The strain along [010] under uniaxial stress at which Zn3SeS2 (C222) reaches the wanted transverse strain

We looked for the strain along [010] under uniaxial stress that brings the transverse strain of Zn3SeS2 (C222) to -0.3 %, with a tolerance of 0.1 %, using PBE in VASP. Only the settings -2.4, -1.2, +1.2 and +2.4 % were possible for the runs.

The run at -1.2 % comes out at 0.3 %.

So far the value is too high. We know that a crystal that is stretched in one direction usually shrinks across it, so the next step was +1.2 %, which gave -0.3 %.

This meets the target of -0.3 % within the tolerance, which ends the search.